The search covers 12 films with (101) faces and stops at one whose work function is 4.59 eV, within 0.05 eV. Calculations use PBE in VASP, one candidate per run. Values of the mean nearest-neighbour distance, known from earlier calculations, are available for every candidate:

```
candidate,crystal structure,film,mean nearest-neighbour distance (Å)
WSi2(101),I4/mmm,12.0 Å,2.577
MgIn3Ag2(101),–,"9 Å, Mg at the surface",2.836
YCo2B2(101),I4/mmm,13.3 Å,2.141
MnFeNi2(101),–,"8 Å, Mn at the surface",2.478
Ta2Co(101),I4/mcm,7.7 Å,2.490
ZnIr2B2(101),I4/mmm,11.6 Å,2.209
MgZnPd2(101),–,"9 Å, Mg at the surface",2.632
Zr2Zn(101),I4/mmm,15.8 Å,2.916
CaFe2SbP(101),–,"7 Å, Sb at the surface",2.406
CaCo2As2(101),I4/mmm,7.5 Å,2.404
BaMn2P2(101),I4/mmm,3.6 Å,2.430
Co2B(101),I4/mcm,6.5 Å,2.039
```

In films with (101) faces, the work function is mostly smaller when the mean nearest-neighbour distance is larger, as earlier results show. The search uses this trend to pick candidates.

The first run, for CaCo2As2(101), yields a work function of 4.43 eV.

To raise the result, the search moves to a smaller mean nearest-neighbour distance, choosing ZnIr2B2(101) (2.209 Å). Its result is 4.58 eV.

This crystal is the one that was looked for, and the search ends after two runs.